Finding a target band gap among crystals of space group P31m that contain selenium

Question: which of 10 crystals of space group P31m that contain selenium has a band gap of 2.39 eV, within 0.05 eV? Band gap was calculated one candidate at a time with HSE06@PBE in GPAW. The structures had been relaxed with r2SCAN beforehand.

For guidance, the known mean atomic mass of every candidate is listed below.

| candidate | mean atomic mass (u) |
|---|---|
| Zn2CdHg3Se3S3 | 98.17 |
| Mg3Zn2CdSe3S3 | 54.10 |
| Mg3Zn5CdSe9 | 67.94 |
| Zn6Cd6TeSe2S9 | 68.37 |
| Zn2CdSn3Se3S3 | 77.70 |
| Cd3Te2Se | 111.90 |
| Ca3Zn2CdSe3S3 | 58.04 |
| MgCd5SeS5 | 68.80 |
| Zn6Te5Se | 92.44 |
| Zn6Cd6Te2SeS9 | 70.39 |

The choice is guided by earlier results for crystals of space group P31m that contain selenium, where a higher mean atomic mass mostly came with a smaller band gap.

1. I started with Zn2CdHg3Se3S3. Result: 1.08 eV.
2. That is below target. Next is Ca3Zn2CdSe3S3, with a lower mean atomic mass of 58.04 u. Result: 2.42 eV.

This crystal meets the target within the tolerance. Total: two runs.